**Adjusting the share of Sb replaced by As to set the mean nearest-neighbour distance of AlSb (wurtzite)**

To find the share of Sb replaced by As for which the mean nearest-neighbour distance of AlSb (wurtzite) equals 2.66 Å within 0.01 Å, we run a series of PBEsol calculations in Quantum ESPRESSO. We can run calculations at 0, 16.7, 66.7, 83.3 and 100 %, and at no other settings.

The search begins at 83.3 %, with a result of 2.47 Å. The result lies below the target. To learn which way to go, we add a run at 16.7 %, which gives 2.58 Å. The step helped, though not enough. Continuing to 0 % gives 2.66 Å. That is within the tolerance, so the search stops here.